The target is an ionisation energy of 8.346 eV, with a tolerance of 0.100 eV. The candidates are 10 films that contain germanium. The ionisation energy comes from PBEsol calculations in GPAW, one crystal at a time. The table lists the mean nearest-neighbour distance of each candidate, taken from earlier calculations.

```
candidate       crystal structure    film  mean nearest-neighbour distance (Å)
Al2Ge2O7(001)                C2/c   4.6 Å                               1.7146
GeS(11-20)                    R3m  11.3 Å                               2.4451
GeSnO4(010)                P2_1/c   4.6 Å                               1.8813
Na3AlGeSe(010)               Ima2  13.8 Å                               2.7537
Si3Ge2C(100)                 Imm2   3.6 Å                               1.9890
GeSnTeS(11-20)                R3m   4.2 Å                               2.5587
Si2GeC(100)                Pmn2_1   6.8 Å                               1.9811
HfGeO4(001)                  P2/c   4.9 Å                               1.9082
Ge2TeS(010)                    Cm  17.9 Å                               2.5417
SiGeO4(100)                  P2_1   4.3 Å                               1.6638
```

For films that contain germanium, the ionisation energy mostly falls as the mean nearest-neighbour distance rises. Earlier results show this. The choice of the next candidate follows it.

Starting with Na3AlGeSe(010) gives 2.647 eV. This is too low. A crystal with a smaller mean nearest-neighbour distance is next: SiGeO4(100), with 1.6638 Å. It gives 8.377 eV. The crystal meets the target. No further candidates are needed.